Searching among crystals of space group R3m for a prescribed elastic constant C33

Calculations with MACE, using MACE-MPA-0, are performed candidate by candidate in order to find which of 11 crystals of space group R3m has an elastic constant C33 of 116 GPa, within 10 GPa.

Previous calculations provide the mean nearest-neighbour distance for all of the candidates. These values are given below.

| candidate | mean nearest-neighbour distance (Å) |
|---|---|
| Co2Cu3AgSn2 | 2.60 |
| Ca2Zn2CdO5 | 2.10 |
| CdSnP2 | 2.53 |
| TaWCN | 2.14 |
| HfTi4Al2N7 | 2.10 |
| NbVCS | 2.23 |
| MgSiN2 | 1.80 |
| Zn7Se3S4 | 2.39 |
| NiCu3Ag2Sn2 | 2.65 |
| Zn5Cd2O7 | 2.02 |
| NbSi4C5 | 1.93 |

Among crystals of space group R3m, a larger mean nearest-neighbour distance has generally gone together with a lower elastic constant C33 in earlier results. The search makes use of this.

1. We begin with CdSnP2, which gives 88 GPa.
2. To raise the result, a candidate with a smaller mean nearest-neighbour distance is needed, and NbVCS (2.23 Å) is calculated next, giving 234 GPa.
3. The two most recent results, taken as lying on a straight line, indicate a mean nearest-neighbour distance of approximately 2.47 Å. Zn7Se3S4, with 2.39 Å, is closest to this and yields 123 GPa.

The target of 116 GPa is matched to within the tolerance, and the search among the crystals stops here.